Our target is a band gap of 0.673 eV for Li3P (P6_3/mmc), within 0.010 eV. We vary the biaxial strain in the (0001) plane and calculate each setting with PBEsol in GPAW. The answer has to come from a fixed set of settings, because runs are possible only at -2, -1, 0, +1 and +2 %.

The first run, at -1 %, gives 0.560 eV. That is too low, and one run does not show which way to go, so we try 0 %. It gives 0.615 eV. A linear estimate from the last two runs points to about +1.1 %. We run at +1 %, the closest setting we have, and get 0.666 eV. This hits the target. The answer is +1 %, with 0.666 eV.